# Finding the strain along [11-20] under uniaxial stress that gives SiGe (P-6m2) a target uniaxial stress

For SiGe (P-6m2), we look for the strain along [11-20] under uniaxial stress at which the uniaxial stress comes to -1.3 GPa within 0.2 GPa. All runs use PBE and are done in the unnamed code. Runs can be done at -1.6, -0.8, +0.8 and +1.6 %, but not at any setting in between or beyond.

At -1.6 %, the first result is -2.2 GPa.

So far the value is too low. Since more stretching needs more tensile stress, the next setting to try is +0.8 %, which gives 1.1 GPa.

A linear estimate from the last two runs points to about -0.95 %. We use -0.8 %, the nearest setting we can run, and obtain -1.2 GPa.

This lies within the tolerance, and we stop here after three runs.